## Finding the biaxial strain in the (001) plane at which Ti3N2O3 (Cmc2_1) reaches a given effective electron mass

Consider Ti3N2O3 (Cmc2_1). Calculations with PBE in Quantum ESPRESSO are used to find the biaxial strain in the (001) plane at which its effective electron mass equals 1.58 mₑ, to within 0.02 mₑ. Runs are available only at 0, +0.8, +1.6 and +2.4 %, and no intermediate settings may be used.

The first run, at 0 %, gives 1.39 mₑ. With the first setting taken from one end of the range, the value it gives is too low, and so the search can only continue in one direction. Moving on to +0.8 %, we obtain 1.47 mₑ. A straight line through the last two runs reaches the target at about +1.90 %. The nearest available setting is +1.6 %, and it gives 1.57 mₑ. The result is within the tolerance of the target, so we stop here, having made three runs.